## Finding the biaxial strain in the (0001) plane that gives Mo2TeSe2S (P3m1) a chosen mean nearest-neighbour distance

We want to find the biaxial strain in the (0001) plane at which Mo2TeSe2S (P3m1) has a mean nearest-neighbour distance of 2.5418 Å, give or take 0.0005 Å. To do so, we run calculations with rev-vdW-DF2 in VASP. It helps to keep in mind that the calculations cover just 0, +0.5, +1 and +1.5 %, and nothing beyond these settings.

At 0 %, the starting point, the result is 2.5345 Å. It is known that stretching a crystal usually moves its atoms apart. Because the result obtained so far is too low, the next run uses +0.5 %, and it yields 2.5380 Å.

Following a straight line through the latest two runs leads to roughly +1.04 %. At +1 %, the closest setting, the value is 2.5416 Å. With this, the target of 2.5418 Å is met within the tolerance, and no further runs are needed.

The table below lists every run described above, in the order in which it was carried out.

```json
[
  {"strain (%)": 0, "mean nearest-neighbour distance (Å)": 2.5345},
  {"strain (%)": 0.5, "mean nearest-neighbour distance (Å)": 2.5380},
  {"strain (%)": 1, "mean nearest-neighbour distance (Å)": 2.5416}
]
```